How I found the thickness of a film with (11-20) faces for a chosen band gap in VAlC2 (R3m)

Here the goal is a band gap of 0.592 eV for VAlC2 (R3m), to within 0.030 eV, by adjusting the thickness of a film with (11-20) faces. I did the calculations with LDA in VASP. The crystal structures come from a prior PBEsol relaxation. For this I'm restricted to runs at 4.9, 6.5, 8.1 and 9.8 Å.

I started at 6.5 Å and got 0.528 eV. This is below the target, but one run isn't enough to know where to go, so the second run was at 9.8 Å, giving 0.721 eV. The target lies between the results at 6.5 Å and 9.8 Å, so I tried 8.1 Å, which is in between. It gives 0.607 eV. This is close enough to 0.592 eV, so no further runs were needed.